# Solution: choosing among point defects in crystals that contain arsenic by change in volume per atom

Out of 11 point defects in crystals that contain arsenic, we want the one with a change in volume per atom of 1.42 %, within 0.07 %. Calculations use r2SCAN in VASP and treat one candidate at a time.

Before starting, it helps to collect what earlier calculations tell us about the distance to the site's neighbours of each candidate:

```
candidate   crystal structure                      defect  mean distance to neighbours (Å)
Ta2Nb2AsP3                 Cm                      25% Hf                             2.60
Al5SbAs2P2               Imm2  Ge-doped, cell of 30 atoms                             2.43
AlAs                 wurtzite  Sb-doped, cell of 48 atoms                             2.61
AlGaAsP                  P3m1   S-doped, cell of 36 atoms                             2.45
K2AgAs                   Cmcm                    12.5% Sn                             2.68
Al3As2P                    Cm  Mg-doped, cell of 36 atoms                             2.54
K2Mg2SbAs                C2/c   S-doped, cell of 24 atoms                             2.62
GaB2As3                  Imm2                       10% C                             2.11
AlGaInAs3                  Pm  Zn-doped, cell of 24 atoms                             2.47
BaPd2As2               P4/mmm                    8.33% Sb                             2.77
Al2AsP                  P-4m2  Te-doped, cell of 32 atoms                             2.69
```

Among point defects in crystals that contain arsenic, a larger distance to the site's neighbours has so far mostly gone with a larger change in volume per atom. This guides the choice of the next candidate. Our first candidate, Te-doped Al2AsP, gives 1.19 %. With the value too low, the next choice is BaPd2As2 with 8.33% Sb, which has a larger distance to the site's neighbours of 2.77 Å and gives 1.41 %. This is the crystal that meets the target of 1.42 %, so the search is complete.